**Search among crystals of space group I4_1/amd for a target minimum direct gap**

Among 9 crystals of space group I4_1/amd, one with a minimum direct gap of 5.003 eV, within 0.200 eV, was sought. Candidates were calculated one after another with HSE06@PBE in GPAW. Structure relaxation had been done earlier with PBE.

Each candidate's mean atomic mass was available in advance and is tabulated here.

| candidate | mean atomic mass (u) |
|---|---|
| LiGaO2 | 27 |
| YGaN2 | 47 |
| AgReS4 | 70 |
| YAlN2 | 36 |
| GaAlN2 | 31 |
| ZrO2 | 41 |
| MgWO4 | 45 |
| YInN2 | 58 |
| NbBO4 | 28 |

Among crystals of space group I4_1/amd, a higher mean atomic mass had mostly gone with a smaller minimum direct gap in earlier results. The search used this as a guide, within crystals of space group I4_1/amd only.

For NbBO4, the first candidate, the result was 4.755 eV.

Too low. A lower mean atomic mass was sought, and LiGaO2, at 27 u, gave 4.972 eV.

It matched 5.003 eV within the tolerance, which identified it as the crystal looked for. The search took two runs.